Goal: find a crystal among 11 crystals that contain mercury with a maximum atomic spin moment of 2.326 μB ± 0.090 μB. Each candidate gets its own PBE run in Quantum ESPRESSO 7.5.

The table lists the volume per atom of each candidate, known from previous calculations.

| candidate | volume per atom (Å³) |
|---|---|
| CuHg2Ru (P4/mmm) | 16.95 |
| MnHg (CsCl type) | 18.03 |
| Fe3HgC (Pm-3m) | 12.10 |
| MgVHg6 (P-6m2) | 21.95 |
| Al3Ni12Hg (P4/mmm) | 11.81 |
| Mn2Hg2Te3Se (P3m1) | 29.04 |
| MnHgPb2O4 (P4/mmm) | 18.31 |
| Ba2MnHgO4 (P4/mmm) | 19.62 |
| CoCuHg2 (P4/mmm) | 16.25 |
| Mn2Hg2N (Cmmm) | 18.02 |
| Mn2Al4NiHg (Pmmm) | 14.37 |

Past results on crystals that contain mercury point one way. A larger volume per atom usually comes with a larger maximum atomic spin moment, and that helps decide what to try.

1. Starting with Mn2Hg2Te3Se, the calculated maximum atomic spin moment is 3.128 μB.
2. The result is above the target, so the next candidate should have a smaller volume per atom. MgVHg6 has 21.95 Å³ and comes out at 2.863 μB.
3. Too high. Going to a smaller volume per atom, I picked Ba2MnHgO4 (19.62 Å³), which gives 2.370 μB.

This crystal fits the target of 2.326 μB. The search ends here.